Finding the biaxial strain in the (001) plane at which FeSbO2F2 (C2/c) has the required mean nearest-neighbour distance

This section looks for the biaxial strain in the (001) plane at which the mean nearest-neighbour distance of FeSbO2F2 (C2/c) is 2.006 Å, within 0.001 Å. All runs use PET-OMat-S in UPET. Calculations can be carried out only at the following settings: -1.6, -0.8, 0, +0.8 and +1.6 %.

The first run, at 0 %, gives 1.991 Å. Because stretching a crystal usually moves its atoms apart, a value that is too low indicates which side to search next. The choice is +0.8 %, giving 1.999 Å.

Next, a linear estimate through the last two runs gives about +1.50 %, so the run is made at +1.6 %, the nearest available. It gives 2.006 Å. That result lies within the tolerance, so the search stops here after three runs.